## Dependence of the mean nearest-neighbour distance of In4Sb2PN (R3m) on biaxial strain in the (0001) plane

For In4Sb2PN (R3m), the biaxial strain in the (0001) plane is varied until the mean nearest-neighbour distance is within 0.0020 Å of 2.5140 Å. All runs use PBEsol in VASP. The permitted settings are -3, -1.5, 0, +1.5 and +3 %. No other values can be requested.

A first calculation at 0 % gives 2.4983 Å. The current value is too low. Since stretching a crystal usually moves its atoms apart, the next setting is +3 %, which gives 2.5153 Å. That lies within the tolerance, so no further runs are made.